Among 8 crystals that contain potassium, we look for a linear thermal expansion coefficient at 300 K of 34.51 ×10⁻⁶/K. Anything within 0.90 ×10⁻⁶/K will do. The linear thermal expansion coefficient at 300 K comes from PBE calculations in Quantum ESPRESSO, done for one candidate after another. Each candidate's Debye temperature is known from earlier calculations. The table lists them.

```
candidate         structure  elastic Debye temperature (K)
RbKCl2               P4/mmm                            193
K2O            antifluorite                            276
KCl               rock salt                            231
KI                rock salt                            129
RbKMg2F6              Fm-3m                            479
KMgF3      cubic perovskite                            527
KMgH3      cubic perovskite                            601
KZnF3      cubic perovskite                            406
```

Among crystals that contain potassium, a higher Debye temperature mostly goes with a smaller linear thermal expansion coefficient at 300 K. This guides our choice.

1. First up: RbKCl2. We get a linear thermal expansion coefficient at 300 K of 41.88 ×10⁻⁶/K.
2. Too high, so the next pick has a higher Debye temperature. That is K2O, at 276 K, and it comes out at 35.12 ×10⁻⁶/K.

So this is the crystal that matches the target of 34.51 ×10⁻⁶/K. The search ends.